### Si5GeN8 (Pm): finding the strain along [100] under uniaxial stress that gives a chosen uniaxial stress

I looked for the strain along [100] under uniaxial stress at which Si5GeN8 (Pm) has a uniaxial stress of -4.2 GPa, allowing 0.8 GPa either way, and used PET-MAD-S 1.6 in UPET 0.3.1 for every run. The settings are limited to -3, -1.5, +1.5 and +3 %, so any run has to use one of them.

I began with a run at -3 % and got -8.2 GPa. The current value is too low. More stretching needs more tensile stress, so I chose +1.5 % as the next setting. It gave 4.1 GPa. A straight line through the last two runs reaches the target at about -1.5 %. The nearest setting available is -1.5 %, and it gave -4.2 GPa. Since this lies within the tolerance, no further runs were needed. The search took three runs in total.

For reference, here are all of these runs in the order they were carried out.

\begin{tabular}{lr}
\hline
strain (\%) & uniaxial stress (GPa) \\
\hline
-3 & -8.2 \\
1.5 & 4.1 \\
-1.5 & -4.2 \\
\hline
\end{tabular}